I search for the strain along [001] under uniaxial stress that gives Cu3AsSe4 (I-42m) a uniaxial stress of -0.3 GPa, within 0.1 GPa. The runs use PET-OMat-S in UPET. Keep in mind that the setup allows -1.5, -0.75, +0.75 and +1.5 % and nothing else.

Starting at -1.5 %, I get a value of -0.6 GPa.

So far the value comes out too low. I choose -0.75 % next because more stretching needs more tensile stress, and it gives -0.3 GPa. This meets the target -0.3 GPa within the tolerance, so no further runs are needed.